This search looked among 10 crystals that contain aluminium for one with a Young's modulus of 60.6 GPa, within 8.0 GPa. Candidates were calculated one after another using PET-OMAD-S in UPET. Values of the formation energy were available from earlier calculations for all candidates. They are collected in the table below.

\begin{tabular}{lrr}
\hline
candidate & structure & formation energy (eV/atom) \\
\hline
TiNbAl6 & Cmmm & -0.412 \\
Sc3Ta3AlGaN2 & Amm2 & -0.914 \\
AlCuTe2 & I-42d & -0.278 \\
Ti5NbAl2C4 & P3m1 & -0.814 \\
AlIn6Sb7 & R3m & -0.075 \\
InAlN2 & R3m & -0.641 \\
AlCuIr2 & P4/mmm & -0.348 \\
Al6BiSb5 & P-4m2 & -0.077 \\
Al5AsP4 & I-4m2 & -0.538 \\
Al4Ga3InAs2P6 & Cm & -0.417 \\
\hline
\end{tabular}

Candidates were chosen using a trend seen in earlier results for crystals that contain aluminium, where a higher formation energy mostly came with a lower Young's modulus.

First, AlCuIr2 was calculated, giving 262.4 GPa. Being too high, this pointed to a crystal with a higher formation energy. The choice was AlIn6Sb7, with -0.075 eV/atom, and it gave 55.0 GPa. This crystal met the target of 60.6 GPa and was therefore the one sought.